### Biaxial strain in the (11-20) plane needed for a chosen density in Mg4Ta2O9 (P-3c1)

This search finds the biaxial strain in the (11-20) plane for which the density of Mg4Ta2O9 (P-3c1) equals 6.324 g/cm³ within 0.020 g/cm³. Calculations: PBEsol, Quantum ESPRESSO. Calculations exist for -1.5, 0, +1.5 and +3 % and for no other settings.

We start at 0 %. The result is 6.196 g/cm³. The value so far is too low. Since stretching a crystal usually lowers its density, the next setting is -1.5 %. It gives 6.316 g/cm³. The value is close enough. The search ends after two runs.